How the strain along [1-100] under uniaxial stress sets the uniaxial stress of Si2GeN4 (R3m)

The question is simple: for which strain along [1-100] under uniaxial stress does the uniaxial stress of Si2GeN4 (R3m) come to -5.89 GPa, within a margin of 1.00 GPa? Calculations with PBE in GPAW supply the answer. The calculations can only be run at a fixed set of settings, however: -2.4, -1.2, +1.2 and +2.4 %.

Starting at -2.4 %, we obtain -12.94 GPa.

So far the value is too low. Since more stretching needs more tensile stress, the next setting to try is -1.2 %, which gives -6.33 GPa.

This falls within the tolerance of the target, and the search ends after two runs.